The question is which biaxial strain in the (0001) plane brings the strain normal to the plane of ZrWSeS3 (P3m1) to -0.906 % within 0.080 %. It is answered by runs with PBE+D3(BJ) in VASP 6.6.1. The available settings are limited to -2.4, -1.2, +1.2 and +2.4 %.

The search begins at -1.2 %, which gives 0.421 %. So far the value is too high. It is known that a crystal that is stretched in a plane usually gets thinner across it. This points to +1.2 % as the next setting. The result is -0.417 %. A straight line through the last two runs reaches the target near +2.6 %. The nearest available setting is +2.4 %, which gives -0.858 %. This is within the tolerance. The search ends.

Below is every run from this search, earliest first.

| strain (%) | normal strain (%) |
|---|---|
| -1.2 | 0.421 |
| 1.2 | -0.417 |
| 2.4 | -0.858 |